Search over biaxial strain in the (0001) plane for a target volume per atom in Hf2Be2AlSb (P-6m2)

This section follows a search for the biaxial strain in the (0001) plane that brings the volume per atom of Hf2Be2AlSb (P-6m2) to 16.001 Å³, with a tolerance of 0.020 Å³, based on PET-OMAD-S runs in UPET 0.3.1. Runs are available at -1.6, -0.8, 0, +0.8 and +1.6 % and at no other settings, which means the setting in question can only be one of these.

At 0 %, the first value obtained is 16.122 Å³. It is known that stretching a crystal usually gives it more volume. With the current value too high, this pointed the search toward -1.6 %, and the run there gave 15.879 Å³. A linear estimate from the last two results places the target near -0.80 %. The closest setting available is -0.8 %, where the value is 16.004 Å³. This lies within the tolerance, so the search ends here after three runs.